The maximum zone-centre phonon frequency without LO shift of crystals of four elements: a targeted screening

This search looks among 11 crystals of four elements for one whose maximum zone-centre phonon frequency without LO shift is 241.4 cm⁻¹ within 20.0 cm⁻¹, calculating candidates one by one with PBEsol in the unnamed plane-wave code.

Values of the bulk modulus from earlier calculations are available for all candidates and appear in the table that follows.

| candidate | bulk modulus (GPa) |
|---|---|
| TaAlCuAg (P4mm) | 156.2 |
| CdAg2SiSe4 (I-42m) | 58.3 |
| HfNbWC3 (P3m1) | 317.7 |
| Ba2HfNbO6 (P4/mmm) | 177.1 |
| Al5InPN5 (P3m1) | 153.4 |
| NbMoSiC (P3m1) | 240.1 |
| CaCoNiSi2 (I-4m2) | 118.5 |
| AlGa4As2P3 (R3m) | 78.8 |
| MgCd5SeS5 (P31m) | 58.6 |
| Cu2HgGeTe4 (I-42m) | 54.0 |
| Zn3Hg3Te4Se2 (P3m1) | 47.2 |

The choice of candidates was guided by earlier results for crystals of four elements, in which a higher bulk modulus mostly came with a higher maximum zone-centre phonon frequency without LO shift.

The first calculation, for CdAg2SiSe4, yields 399.1 cm⁻¹.

This is too high, so a crystal with a lower bulk modulus comes next: Zn3Hg3Te4Se2, whose bulk modulus is 47.2 GPa. It gives 212.9 cm⁻¹.

The result is below the target, so Cu2HgGeTe4, with a higher bulk modulus of 54.0 GPa, is calculated next and gives 220.3 cm⁻¹.

Taken together, the results so far and the rule that guided the search place the wanted crystal at a bulk modulus between 54.0 GPa and 58.3 GPa, yet none of the candidates still untried falls in that interval. The closest result came from Cu2HgGeTe4, at 220.3 cm⁻¹, and the search ends here after three runs.